The question is which strain along [0001] under uniaxial stress gives ZnW6SiSe6 (P-6) a volume per atom of 19.679 Å³, allowing 0.010 Å³. It is settled by PBE calculations in VASP 6.6.1. Calculations are available only at the following settings: 0, +0.75, +1.5 and +2.25 %.

At +0.75 %, the starting point, the result is 19.653 Å³.
The value so far is too low. Since stretching a crystal usually gives it more volume, the next setting is +1.5 %, on the side this points to. It gives 19.714 Å³.
The search ends without a match. The target of 19.679 Å³ falls between the results for +0.75 % and +1.5 %, two neighbouring settings, and neither is within the tolerance. +0.75 % is closer, with 19.653 Å³, and a straight line between the results meets the target at about +1.07 %.